The objective was a net spin moment per atom of 0.58 μB, within 0.06 μB, from one of 14 crystals that contain cobalt. Candidates were calculated one after another in the unnamed code with PBEsol.

Previously calculated volumes per atom of the candidates are listed below.

| candidate | structure | volume per atom (Å³) |
|---|---|---|
| CoPd8 | I4/mmm | 14.209 |
| GaCoCuRu | P4mm | 12.125 |
| Co6AsP | C2 | 10.866 |
| Ba4Co2Cu4SeS3O4 | Amm2 | 16.609 |
| Ti2Co3Pt3 | R-3m | 13.182 |
| CoNiPt2 | P4/mmm | 12.920 |
| Ba2CoAg2Se2O2 | I4/mmm | 18.994 |
| MnCo2Ni6Pd3 | Pm | 11.766 |
| Al3CoNiRh | P4mm | 12.083 |
| CoCu2Ag2Rh3 | P1 | 13.517 |
| CoCuPt2 | Pmmm | 13.123 |
| Fe3Co2Pt3 | P-4m2 | 12.706 |
| TiCoO3 | R-3 | 9.907 |
| Fe4CoNi2Pt | P4/mmm | 11.461 |

For crystals that contain cobalt, earlier results indicated that the net spin moment per atom was mostly smaller where the volume per atom was larger. The search made use of this.

Run one was done for Ti2Co3Pt3 and gave 0.33 μB.

Since the value fell short of the target, Al3CoNiRh was chosen for its smaller volume per atom of 12.083 Å³. The result was 0.07 μB.

With Al3CoNiRh, the value moved away from the target even though the volume per atom suggested otherwise. The search continued with this in mind. To bring the value up, a smaller volume per atom was needed. TiCoO3, at 9.907 Å³, was calculated and returned 0.60 μB.

This crystal satisfied the criterion, and the search was closed.